**Choosing the pressure for a target Young's modulus in HfO2 (P4_2/nmc)**

The task is to find the pressure at which the Young's modulus of HfO2 (P4_2/nmc) reaches 247.61 GPa, within 3.00 GPa. We answer this with PBEsol calculations in VASP. Runs can only be done at the following settings: 0, 2.5, 5 and 7.5 GPa.

The first run, at 0 GPa, gives 207.81 GPa. The first run used the setting at one end of the range, and its result was too low. That leaves only the settings on one side, so the next run uses 5 GPa, which gives 249.63 GPa.

That falls within the tolerance, so the search is finished. For the record, interpolation between runs gives about 4.76 GPa for exactly 247.61 GPa.